## A target maximum zone-centre phonon frequency without LO shift among crystals of space group P3m1

The question here is which of 11 crystals of space group P3m1 has a maximum zone-centre phonon frequency without LO shift of 511 cm⁻¹, within 20 cm⁻¹. The maximum zone-centre phonon frequency without LO shift is calculated for one candidate at a time with SevenNet-l3i5 in SevenNet. Each candidate's bulk modulus has been calculated before, and the table below summarizes these results.

<table>
<tr><th>candidate</th><th>bulk modulus (GPa)</th></tr>
<tr><td>GaCuSO</td><td>71.1</td></tr>
<tr><td>Zr2HfPb3O9</td><td>116.2</td></tr>
<tr><td>AlGa3In2N6</td><td>152.8</td></tr>
<tr><td>MgHgO2</td><td>94.1</td></tr>
<tr><td>TaSi2C3</td><td>202.6</td></tr>
<tr><td>LuYO3</td><td>144.8</td></tr>
<tr><td>Zn5HgTe6</td><td>42.3</td></tr>
<tr><td>NbVCN</td><td>323.3</td></tr>
<tr><td>Al7Co4Rh3</td><td>146.8</td></tr>
<tr><td>HfTiC2</td><td>184.1</td></tr>
<tr><td>Si3Ge2Sn</td><td>66.6</td></tr>
</table>

For crystals of space group P3m1, a higher bulk modulus has mostly been found together with a higher maximum zone-centre phonon frequency without LO shift in earlier results. The search uses this to decide which candidate to calculate next.

1. The first candidate is GaCuSO, whose maximum zone-centre phonon frequency without LO shift comes out as 376 cm⁻¹.
2. The result falls short of the target, so the search moves to Zr2HfPb3O9, whose bulk modulus of 116.2 GPa is higher. It gives 751 cm⁻¹.
3. The linear estimate from the last two results is a bulk modulus of about 87.3 GPa. Among those left, MgHgO2 lies closest (94.1 GPa) and gives 516 cm⁻¹.

The result matches the target of 511 cm⁻¹ within the tolerance, so the search stops with this crystal.